This memo sets out a search for the share of Ag replaced by Au giving MgAg (CsCl type) a Poisson's ratio of 0.3258 within 0.0007, using PET-OMAD-S calculations in UPET 0.3.1. Runs are limited to 0, 25, 50, 75 and 100 %, and no intermediate settings are available.

The initial run was made at 0 % and gave 0.3217.
Starting from an extreme setting produced a value that is too low, so every remaining candidate lies on the opposite side. Running 50 % next yields 0.3255.
This meets the target of 0.3258 within tolerance. The search is complete after two runs.